### Formation energy of Ga4AsP3 (Amm2) as a function of share of Ga replaced by Al

Target: a formation energy of −0.46 eV/atom (tolerance 0.01 eV/atom) for Ga4AsP3 (Amm2), adjusted through the share of Ga replaced by Al. Method: PBEsol, VASP. Calculations are available only at 0, 25, 50, 75 and 100 %.

The first run, at 25 %, gives −0.42 eV/atom.
Since the result exceeds the target and one run does not indicate the direction, a second calculation was made at 50 %. It yields −0.45 eV/atom.
This is within the tolerance, and the search ends after two runs.